## Control of in-plane stress in Sr2SnO4 (I4/mmm) by biaxial strain in the (100) plane

We determine, with PET-OMAD-S calculations in UPET, the biaxial strain in the (100) plane that brings the in-plane stress of Sr2SnO4 (I4/mmm) to 2.8 GPa within 0.6 GPa. Calculations are available only at -2, -1, +1 and +2 %.

A first calculation at -2 % gives -6.1 GPa. The value so far is too low. Since more stretching needs more tensile stress, the next setting is -1 %, which gives -2.9 GPa.

The last two runs, joined by a straight line, point to about +0.8 %. At +1 %, the nearest available setting, the result is 2.6 GPa. This meets the target of 2.8 GPa within the tolerance, and no further runs are needed.